SCAN calculations in VASP 6.6.1 are used to find the pressure that gives Ti2MnOs (Heusler) a Fermi velocity of 5.109 ×10⁵ m/s. A result within 0.010 ×10⁵ m/s counts as a match. Only 0, 1.5, 3, 4.5 and 6 GPa can be used as settings.

Starting at 0 GPa gives a value of 4.969 ×10⁵ m/s. An extreme setting was tried first. The value it gave was too low. Only one direction is left open. With 1.5 GPa, the value is 5.040 ×10⁵ m/s.

The next setting comes from a straight line through the last two runs, which gives about 3.0 GPa. The nearest available choice is 3 GPa. The run there gives 5.108 ×10⁵ m/s. That is within the allowed distance from 5.109 ×10⁵ m/s. The search is complete.